This section searches for the share of Al replaced by In at which Al2S3 (R-3c) has a lattice parameter a of 6.43 Å, within 0.03 Å. The runs use PBEsol in the unnamed plane-wave code. Results are available for 0, 25, 50, 75 and 100 %, and nowhere in between.

Starting at 100 % gives a value of 6.57 Å.

A first run at the edge of the range gave a value that was too high. Because settings remain on one side only, 50 % is tried next. It gives 6.30 Å.

Drawing a straight line through the last two results puts the target near 74 %. The closest setting on offer, 75 %, gives 6.44 Å.

Since this lies within the tolerance of the target, no further runs are needed.